Density of B2TeS2 (I4_1md) as a function of pressure

Calculations with PBEsol in CP2K are used to find the pressure at which the density of B2TeS2 (I4_1md) comes to 4.297 g/cm³, allowing a deviation of 0.020 g/cm³. Only the settings 0, 1.5, 3 and 4.5 GPa are accessible to calculation.

The search begins at 0 GPa, where the value obtained is 4.253 g/cm³.

The next run uses 1.5 GPa and gives 4.338 g/cm³. This setting was chosen because the value so far was too low, and pressure raises the density. Between the adjacent settings 0 GPa and 1.5 GPa the result passes the target of 4.297 g/cm³, yet neither falls within the tolerance. Interpolating linearly gives about 0.8 GPa as the point where the target would be reached. Of the two, 1.5 GPa comes closest, at 4.338 g/cm³.